Target band gap for MnBr2 (R-3m): a search over biaxial strain in the (001) plane

The aim is to find the biaxial strain in the (001) plane at which MnBr2 (R-3m) has a band gap of 3.190 eV, to within 0.005 eV. I use LDA+U in VASP. Before these calculations, all structures were relaxed with r2SCAN+rVV10. The settings I can compute are limited to -0.8, 0, +0.8 and +1.6 %.

The first run, at 0 %, gives 3.154 eV. The value falls short of the target. With only one run I cannot tell which way to go, so I try -0.8 %, which gives 3.116 eV. Drawing a straight line through the last two results puts the target near +0.76 %. At +0.8 %, the nearest setting, I obtain 3.187 eV. It matches the target of 3.190 eV within the tolerance. Search complete.

Below are the runs described above, listed from first to last.

| strain (%) | band gap (eV) |
|---|---|
| 0 | 3.154 |
| -0.8 | 3.116 |
| 0.8 | 3.187 |